### A target Debye temperature among crystals of three elements

We have 12 crystals of three elements and want the one whose Debye temperature is 420 K, give or take 20 K. Using PET-MAD-S 1.6 in UPET 0.3.1, we compute the Debye temperature candidate by candidate. We start from known values. Earlier calculations give the following mean nearest-neighbour distances:

```
candidate        mean nearest-neighbour distance (Å)
In2AsP (P2_1/m)                               2.4590
Zr3Ge3N8 (R3)                                 1.8871
GaB3P4 (P-43m)                                2.0463
CaLiIn2 (F-43m)                               3.1392
Ti2VGe6 (C222)                                2.6019
GaAgTe2 (I-42d)                               2.6826
LaWB4 (Cmmm)                                  2.0595
TiPN3 (Amm2)                                  1.7010
InCuTe2 (P3m1)                                2.6487
Zr3Si3N8 (R3)                                 1.8030
Sr3BiN (Pm-3m)                                2.8267
ZrTaN2 (P-6m2)                                2.2253
```

We can use a trend from earlier results. For crystals of three elements, the Debye temperature is mostly lower where the mean nearest-neighbour distance is larger.

1. First up is In2AsP, with a Debye temperature of 256 K.
2. The value is too low. Going to a smaller mean nearest-neighbour distance, the next candidate is LaWB4 at 2.0595 Å, giving 615 K.
3. A straight line through the last two results puts the target at a mean nearest-neighbour distance of about 2.2765 Å. Of those left, ZrTaN2 comes nearest (2.2253 Å), and it gives 597 K.

Let's close this search. Our rule and the runs so far tell us the right crystal should sit between 2.2253 Å and 2.4590 Å in mean nearest-neighbour distance. There is no remaining candidate in that interval. Of everything we computed, In2AsP came closest, with 256 K.